Find the biaxial strain in the (0001) plane for which the density of LaGa2Pt3 (P6/mmm) is 12.828 g/cm³, to within 0.020 g/cm³. The density comes from r2SCAN+rVV10 calculations in VASP. The available settings are 0, +1, +2 and +3 %. There are no runs at any other setting.

The first run is at 0 % and gives 13.165 g/cm³. The value so far is too high. Since stretching a crystal usually lowers its density, the next setting to try is +1 %, on the side that this points to. It gives 12.992 g/cm³. A straight line through the last two runs reaches the target at about +1.9 %. The nearest available setting is +2 %, which gives 12.829 g/cm³. That is close enough to 12.828 g/cm³, within the tolerance, so the search ends after three runs.